Using PET-OMAD-S in UPET, I searched for the biaxial strain in the (001) plane that gives Ge2N2O (Cmc2_1) a mean nearest-neighbour distance of 1.7952 Å, within 0.0009 Å. Runs were possible only at 0, +1, +2 and +3 %, so the answer is limited to these settings.

My first run is at 0 % and yields 1.7905 Å.
The last result was too low. Since stretching a crystal usually moves its atoms apart, the target lies toward +1 %, and that run gave 1.7924 Å.
The last step helped but not enough, so I go on to +2 %, which gives 1.7969 Å.
I could not find a setting within the tolerance. +1 % and +2 % are adjacent settings whose results bracket 1.7952 Å, yet both miss it. +2 % comes closest, at 1.7969 Å. Interpolating linearly between them puts the target at about +1.6 %.